This search asks which pressure gives BN (wurtzite) a lattice thermal conductivity at 300 K of 743.3 W/(m K), within 5.0 W/(m K). The calculations are done with PET-MAD-S 1.6 in UPET 0.3.1. Runs can be done at 0, 3, 6 and 9 GPa, but not at any setting in between or beyond.

The first run, at 0 GPa, gives 669.4 W/(m K). Starting at one end of the range gave a value below what we want. From here the search can only go one way, so we try 6 GPa. The result is 740.1 W/(m K). That is close enough to the target of 743.3 W/(m K), so the search ends after two runs.